Searching among crystals that contain indium for a crystal with a chosen shear modulus

The aim is to find which of 8 crystals that contain indium has a shear modulus of 46 GPa, within 2 GPa, calculating one candidate at a time with SevenNet-0 in SevenNet.

From earlier calculations, formation energy is already known for each candidate:

```
candidate,structure,formation energy (eV/atom)
Sc4InN5,R-3m,-1.51
Al3GaIn2P6,P31m,-0.46
Ga2In3P5,R3m,-0.27
Sc2GaInO6,R32,-2.60
Al3Ga4InN8,Cm,-0.77
Sc2GaInSe6,R3,-1.02
Al5In3O12,P1,-2.40
AlGaIn3P5,Imm2,-0.33
```

For crystals that contain indium, earlier results indicate that shear modulus mostly falls where formation energy is higher. The search uses this to pick candidates. Starting with AlGaIn3P5, the calculation gives 29 GPa. The value lies below the target. A candidate with a lower formation energy is needed. Al3Ga4InN8, at −0.77 eV/atom, gives 89 GPa. Joining the last two results by a straight line gives a formation energy of about −0.45 eV/atom. Al3GaIn2P6, with −0.46 eV/atom, is nearest among those left and yields 32 GPa. Closest so far is Al3GaIn2P6, at 32 GPa. Based on the results and the search rule, the wanted formation energy lies between −0.77 eV/atom and −0.46 eV/atom, but none of the candidates still untried falls there. The search is therefore closed without a match.